My aim was to find a crystal among 8 crystals that contain nitrogen with a band gap of 3.479 eV, allowing a deviation of 0.100 eV. Each candidate was calculated separately with HSE06 in the unnamed code. The atomic positions and cell shapes come from a relaxation that I had done before with r2SCAN.

The candidates and their known mean atomic mass are given in the following table.

| candidate | structure | mean atomic mass (u) |
|---|---|---|
| Nb4MoCN4 | P3m1 | 53.56 |
| Sc3AlN4 | C2/m | 27.23 |
| Nb2CN | Pmmn | 52.96 |
| AlGa7N8 | P3m1 | 39.19 |
| YNbN2 | P6_3/mmc | 52.46 |
| Ca4GeN4 | P2_1/c | 32.11 |
| In2SbN | R3m | 91.35 |
| YN | P6_3/mmc | 51.46 |

Among crystals that contain nitrogen, a higher mean atomic mass mostly goes with a smaller band gap, according to earlier results. This helped me decide which candidate to try.

For In2SbN, the first candidate, I got a band gap of 0.000 eV. To bring the result up, I went to AlGa7N8, which has a lower mean atomic mass (39.19 u). Its result was 3.479 eV. So this is the crystal I was searching for, and I stopped at this point.